We look for the biaxial strain in the (0001) plane that brings the mean nearest-neighbour distance of Zn3CdSe2S2 (P3m1) to 2.400 Å, to within 0.001 Å, with Stillinger-Weber calculations run in LAMMPS 22 Jul 2025. You can run the calculation at -3.6, -2.4, -1.2 and 0 %, but at no other setting.

The first run, at 0 %, gives 2.418 Å. So far the result is too high, and stretching a crystal usually moves its atoms apart. The search therefore moves to -2.4 % and obtains 2.400 Å. That meets the target 2.400 Å within the tolerance. Search complete after two runs.